### Biaxial strain in the (001) plane required for a target minimum direct gap in Si2GeSnO8 (Cmmm)

For Si2GeSnO8 (Cmmm), the biaxial strain in the (001) plane giving a minimum direct gap of 3.651 eV, within 0.020 eV, was sought. The runs used HSE03 in VASP. Structural relaxation had been done beforehand with PBE. Runs were available for -1.6, -0.8, 0, +0.8 and +1.6 %, and only for these.

The first run, at 0 %, gave 3.760 eV. A second run was made at +0.8 %, because the value was too high and one run did not show the direction. This run gave 3.647 eV. The result lay within the tolerance of the target, so no further runs were made.